Which of 12 crystals that contain aluminium has a formation energy of −2.90 eV/atom, within 0.10 eV/atom, is examined here with PBE+U in VASP, the formation energy being calculated for one candidate at a time. For each candidate, the volume per atom obtained in earlier calculations is given in the table below.

\begin{tabular}{lrr}
\hline
candidate & structure & volume per atom (Å³) \\
\hline
CaVAlO5 & P3\_121 & 14.3 \\
Eu3Al3Ga2 & P6\_3/mmc & 24.8 \\
Eu2Zn2Al7Rh3 & Cmcm & 17.8 \\
LiAlNi2O4 & P4/nmm & 11.1 \\
Al2Co2Sb2O9 & Pbam & 11.9 \\
VAl2F9 & Cmcm & 13.8 \\
Eu2AlSi & C2/c & 27.6 \\
GdAlPb & Cmcm & 25.8 \\
Eu3Gd2Al5 & Pmmn & 26.6 \\
MnAl4O7 & C2/c & 12.1 \\
Eu2TaAlO6 & Fm-3m & 12.1 \\
SrCrAlO4 & C2 & 15.1 \\
\hline
\end{tabular}

Earlier results indicate that, within crystals that contain aluminium, the formation energy mostly rises with the volume per atom: those with a larger volume per atom have a higher formation energy. The search was directed on this basis. The search is begun with Eu2AlSi, giving −0.35 eV/atom. This result is too high, so a crystal with a smaller volume per atom is taken next: SrCrAlO4, with a volume per atom of 15.1 Å³. It gives −2.84 eV/atom. The target of −2.90 eV/atom is reached within the tolerance, and the search was completed after two runs with this crystal.